The aim is to find which of 15 crystals that contain aluminium has a minimum direct gap of 4.71 eV, within 0.40 eV. The minimum direct gap is calculated for one candidate at a time with GLLB-SC in GPAW. All structures used here had first been relaxed with r2SCAN. Each candidate's mean atomic mass is known in advance and is given in the following table.

| candidate | structure | mean atomic mass (u) |
|---|---|---|
| AlF3 | R-3c | 21.0 |
| AlIn2Sb3 | P3m1 | 103.7 |
| AlInHgTe2S2 | C2 | 94.5 |
| AlBN2 | Pmc2_1 | 16.5 |
| AlPO4 | P3_121 | 20.3 |
| ScAlGa2N4 | Pm | 33.4 |
| AlGaInAs3 | P3m1 | 72.7 |
| Al2GaAs3 | I-4m2 | 58.1 |
| Al2O3 | Pbcn | 20.4 |
| Al2GaN3 | C222 | 27.6 |
| Al2Se3 | I4_1md | 58.2 |
| AlP | wurtzite | 29.0 |
| AlGa2As3 | I-4m2 | 65.2 |
| Al2GaSb3 | I-4m2 | 81.5 |
| InAlSb2 | P3m1 | 96.3 |

The next candidate was chosen using a trend from earlier results for crystals that contain aluminium: a higher mean atomic mass mostly goes with a smaller minimum direct gap. The first calculation, for AlGaInAs3, gives 0.68 eV. Because this is too low, we move to a lower mean atomic mass and calculate ScAlGa2N4, whose mean atomic mass is 33.4 u. This gives 4.47 eV. This is within the tolerance, and the search ended after two runs with this crystal.